The task is to find a crystal among 13 crystals of space group R3 whose density is 5.15 g/cm³. A deviation of 0.10 g/cm³ is allowed. We calculate one candidate after another with rev-vdW-DF2 in VASP 6.6.1. For all candidates, the mean atomic mass is known in advance. It is listed below.

| candidate | mean atomic mass (u) |
|---|---|
| Mo2GeSnTe6 | 114.88 |
| LiTaAuBr6 | 96.03 |
| CuAuReCl6 | 73.27 |
| CrSiSnO6 | 32.75 |
| TiZn2GeO6 | 34.73 |
| VS6N2 | 30.15 |
| CrFeI3Br3 | 91.03 |
| ScAlCl6 | 35.58 |
| CrFeBr3F3 | 50.57 |
| PtMoSnSe6 | 98.17 |
| NbSn2BiO6 | 63.53 |
| Ti3VO6 | 29.05 |
| Co2P2Se3S3 | 51.29 |

For crystals of space group R3, earlier results link two properties. A higher mean atomic mass mostly comes with a higher density. We pick candidates with this in mind.

We begin with TiZn2GeO6, which gives 5.74 g/cm³.

This is too high. So we pick a crystal with a lower mean atomic mass: Ti3VO6, with 29.05 u. It gives 4.69 g/cm³.

By a straight line through the last two results, we need a mean atomic mass of about 31.54 u. CrSiSnO6 has 32.75 u, the nearest value left. Its result is 5.12 g/cm³.

The result is close enough to the target. This crystal is the answer.